### Search for the share of Ti replaced by Hf that gives TiN (rock salt) the wanted Debye temperature

The aim is to find the share of Ti replaced by Hf at which TiN (rock salt) has a Debye temperature of 656 K (within 20 K), using SevenNet-l3i5 calculations carried out with SevenNet 0.13.0. Only the settings 0, 25, 50, 75 and 100 % were accessible in the calculations.

At 100 %, the initial value is 430 K.

The first run was made at one end of the available range, and its result was too low. Only settings on one side of it therefore remain, and the next run uses 50 %, which gives 552 K.

A linear estimate from the last two points puts the target near 7 %, so the next run is at 0 %, the closest available setting. It yields 800 K.

A straight line through the last two runs reaches the target at about 29 %. The nearest available setting is 25 %, which gives 643 K.

The result meets the target of 656 K within the tolerance, which ends the search.